Crystals that contain aluminium and their estimated Vickers hardnesses: finding a match

We're looking among 11 crystals that contain aluminium for one with an estimated Vickers hardness of 7.18 GPa, give or take 0.10 GPa. Each candidate is calculated with LDA in CP2K, one after the other. From earlier calculations, we already know the formation energy of each candidate:

```
candidate           formation energy (eV/atom)
Al3GaSbAs3 (R3m)                       −0.3511
Al7AsP6 (R3m)                          −0.6142
Al3PN2 (Imm2)                          −1.1987
GaAlSb2 (Pmn2_1)                       −0.1622
Al2GaSb2As (Imm2)                      −0.2409
AlSb (wurtzite)                        −0.1900
Al3GaSb2As2 (Cmm2)                     −0.2860
AlGa2SbP2 (P3m1)                       −0.3201
GaAlAs2 (R3m)                          −0.2208
InAlSb2 (P3m1)                         −0.1278
Al4As3P (Amm2)                         −0.5286
```

Earlier results for crystals that contain aluminium show that those with a higher formation energy mostly have a lower estimated Vickers hardness. That gives us a way to choose the next candidate.

We start with Al3GaSbAs3, and its estimated Vickers hardness comes out at 6.00 GPa. We're under the target, so the next candidate should have a lower formation energy. Al4As3P has −0.5286 eV/atom, and it comes out at 6.70 GPa. Fitting a straight line through the last two results gives a formation energy near −0.6503 eV/atom. We pick Al7AsP6, at −0.6142 eV/atom, the nearest one left, and get 7.31 GPa. We've now done three runs, and it's worth stepping back. The pattern in the results, together with the search rule, points to a formation energy between −0.6142 eV/atom and −0.5286 eV/atom. When we check the candidates we haven't run yet, none of them has a value there. So we stop here without a match, and the closest result remains 7.31 GPa for Al7AsP6.